We calculate the minimum direct gap of Y2ScInN4 (R3m) with PBE in Quantum ESPRESSO at several values of the pressure until it equals 1.45 eV within 0.01 eV. Each structure was first relaxed with PBEsol. The search is restricted to the settings 0, 4, 8 and 16 GPa.

A first run at 0 GPa yields 1.50 eV. With the extreme setting the value is too high, which leaves settings on one side only. 4 GPa comes next and gives 1.47 eV.

Drawing a straight line through the last two results gives roughly 6.7 GPa. The closest setting, 8 GPa, yields 1.45 eV. This lies within the tolerance. Done after three runs.